For NaBiO3 (R-3), we look for the pressure that brings the change in volume per atom to −4.423 %, within 0.300 %. Each run uses PET-MAD-S 1.6 in UPET. The settings we can actually compute are 1.5, 3, 4.5 and 6 GPa, and that is the full list.

Our first try is at 1.5 GPa, and it comes out at −2.268 %. Starting at an end of the range, we get a value that is too high. That leaves one direction to search in. 4.5 GPa comes next and gives −6.066 %. We take a linear estimate through the last two runs: about 3.2 GPa. The nearest available setting, 3 GPa, gives −4.272 %. That falls inside the tolerance around the target, and we are done after three runs.